We want to find, among 12 crystals that contain strontium, one with a volume per atom of 18.05 Å³, give or take 0.20 Å³. I calculate the volume per atom with vdW-DF3-opt2 in Quantum ESPRESSO for one candidate after the other. Below, each candidate is listed with its mean atomic mass, which was known beforehand.

| candidate | structure | mean atomic mass (u) |
|---|---|---|
| Sr2TiSnO6 | I4/m | 44 |
| Ba3SrCaO5 | Cm | 62 |
| BaSr3CaO5 | Cm | 52 |
| SrRu2O6 | P-31m | 43 |
| SrCu2O2 | I4_1/amd | 49 |
| Sr2SiO4 | I4/mmm | 38 |
| Sr2Ti2O5 | P4/mmm | 39 |
| Sr4CaO5 | I4/m | 47 |
| SrGe2PbO6 | Fm-3m | 54 |
| Ba2Sr2CaO5 | Cm | 57 |
| SrTiO3 | I4/mcm | 37 |
| Sr2WO4 | I4/mmm | 60 |

For crystals that contain strontium, earlier results suggest that the mean atomic mass and the volume per atom mostly rise together: a higher mean atomic mass tends to mean a larger volume per atom. I chose the candidates with this in mind.

First came SrRu2O6. Its volume per atom came out at 13.55 Å³.

That is too low, so the next candidate has a higher mean atomic mass: Ba2Sr2CaO5, with 57 u. It gave 18.13 Å³.

Since that is close enough to 18.05 Å³, this crystal is the one the search was meant to find, and the search ends after two runs.